Sought: which of 14 crystals that contain gallium has a maximum zone-centre phonon frequency without LO shift of 177.88 cm⁻¹, within 10.00 cm⁻¹. The maximum zone-centre phonon frequency without LO shift is calculated with vdW-DF-cx in SIESTA 5.4.2, one candidate at a time.

The candidates and their mean nearest-neighbour distance, taken from earlier calculations:

| candidate | mean nearest-neighbour distance (Å) |
|---|---|
| Ga2Te2Se (R-3m) | 2.7664 |
| GaCo (CsCl type) | 2.4808 |
| VGa (P4/mmm) | 2.6380 |
| Ga2Pt (antifluorite) | 2.5896 |
| Ga3InTe2Se2 (P3m1) | 2.5941 |
| GaIr (CsCl type) | 2.6378 |
| GaSb (wurtzite) | 2.6764 |
| GaSb (zinc blende) | 2.6763 |
| GaInSbAs (R3m) | 2.5801 |
| GaInS2 (R3m) | 2.4640 |
| GaInS2 (P6_3mc) | 2.4621 |
| GaCuS2 (R-3m) | 2.2308 |
| GaN (zinc blende) | 1.9638 |
| GaInS2 (P-6m2) | 2.4618 |

Earlier results for crystals that contain gallium show that those with a larger mean nearest-neighbour distance mostly have a lower maximum zone-centre phonon frequency without LO shift. This was used to guide the choice. First candidate: GaInS2 (P-6m2). Result: 340.78 cm⁻¹. Since the last value exceeds the target, a candidate with a larger mean nearest-neighbour distance is chosen. Ga2Te2Se (2.7664 Å) gives 179.36 cm⁻¹. This crystal is the one sought, and the search ends.